The question was at which biaxial strain in the (10-10) plane SiO2 (P6_3/mmc) would have an in-plane stress of 1.53 GPa, to within 0.40 GPa. Calculations with PBE in GPAW were used to answer it. For this question, the available settings were -1.6, -0.8, +0.8 and +1.6 %, and each run used one of these values.

A first run was made at -0.8 %. It gave -1.78 GPa. At this point the value was too low. From physics, more stretching needs more tensile stress. Following this, +1.6 % was run next and gave 3.56 GPa. A linear estimate based on the last two runs gave about +0.69 %. The run at the nearest available setting, +0.8 %, gave 1.78 GPa. This met the target of 1.53 GPa within the tolerance, so the search was complete.